## Finding the share of Al replaced by Co that gives Al (fcc) the volume per atom we want

Suppose we want the volume per atom of Al (fcc) to be 11.09 Å³, give or take 0.20 Å³. What share of Al replaced by Co is needed? Calculations with LDA, using GPAW 26.7.0, will tell us. We are limited to a fixed set of settings here, namely 0, 25, 50, 75 and 100 %, so no other values can be chosen.

A first run at 25 % returns 12.96 Å³.

That is too high, and a single run cannot tell us which way to go, so we make a second run at 75 %. It gives 10.43 Å³.

The target lies between the results at 25 % and 75 %, so we try 50 %, which lies between them. It gives 10.97 Å³.

This is near enough to 11.09 Å³, so we stop after three runs.

For the record, interpolation between the runs puts exactly 11.09 Å³ at about 48.5 %.